### The biaxial strain in the (0001) plane that gives CrSe2 (P6_3/mmc) a chosen minimum direct gap

For CrSe2 (P6_3/mmc), the minimum direct gap depends on biaxial strain in the (0001) plane. The aim is a value of 2.05 eV, within 0.01 eV. The calculations are done with PBE0 in PySCF. Before these calculations, the structures were relaxed. The method for that step was rev-vdW-DF2. The settings at which a calculation may be performed are restricted to -2, -1, 0, +1 and +2 %.

The search begins at 0 %. There the value is 1.90 eV. The value is too low. With one run, the direction is open. A second run at +2 % yields 1.77 eV.

The last two runs give a straight line. That line hits the target at roughly -2.3 %. So the next run is at -2 %. It yields 2.05 eV. This result is within the tolerance. In total the search used three runs.